### Ba2TiSnO6 (P4mm): density controlled by biaxial strain in the (001) plane

At which biaxial strain in the (001) plane does Ba2TiSnO6 (P4mm) attain a density of 6.529 g/cm³, to within 0.020 g/cm³? This was determined from PET-OMAD-S calculations performed with UPET 0.3.1. Calculations are available only at the following settings: -2, -1, 0, +1 and +2 %.

The first run, at −1 %, gives 6.719 g/cm³. Because stretching a crystal usually lowers its density, a value that is too high indicates on which side the target lies. The next run was therefore made at +1 % and yielded 6.566 g/cm³. The direction was correct but the step too small, and a further run at +2 % yields 6.487 g/cm³. The search ends without a setting that meets the tolerance. The target of 6.529 g/cm³ falls between the results obtained at +1 % and +2 %, which are adjacent among the available settings. The nearest value, 6.566 g/cm³, belongs to +1 %. A straight line between the two results would reach the target at about +1.5 %.

For reference, all calculations are collected below in the sequence in which they were carried out.

```
strain (%),density (g/cm³)
-1,6.719
1,6.566
2,6.487
```